We want to find the thickness of a film with (010) faces at which Pb2O3 (Cmcm) has a mean nearest-neighbour distance of 2.2289 Å, give or take 0.0010 Å. To get there, we run PBEsol in GPAW. Keep in mind that the choices are 5.5, 11.1, 16.6 and 22.2 Å. We can't do a run at any other setting.

At 11.1 Å, the result is 2.2198 Å. The value is below the target, but one run doesn't tell us which way to move. At 5.5 Å we get 2.2048 Å. We moved away from the target there, so next we go to 16.6 Å, on the opposite side, which gives 2.2259 Å. Good direction, so we keep going to 22.2 Å, which gives 2.2288 Å. So we're within the tolerance, and that ends the search.